At which biaxial strain in the (11-20) plane does the volume per atom of Al2AsP (R3m) reach 21.778 Å³, within 0.020 Å³? Calculations with GFN1-xTB in tblite answer this. Only the settings 0, +0.5, +1 and +1.5 % are available for calculation.

The search opens at 0 % with a result of 21.502 Å³. So far the result is too low, and physics points the way: stretching a crystal usually gives it more volume. The search therefore tries +0.5 % and obtains 21.642 Å³. Fitting a straight line to the last two runs, we expect the target at about +0.99 %. The run at +1 %, the nearest setting, returns 21.785 Å³. The value of 21.785 Å³ at +1 % meets the target, so we stop here, after three runs.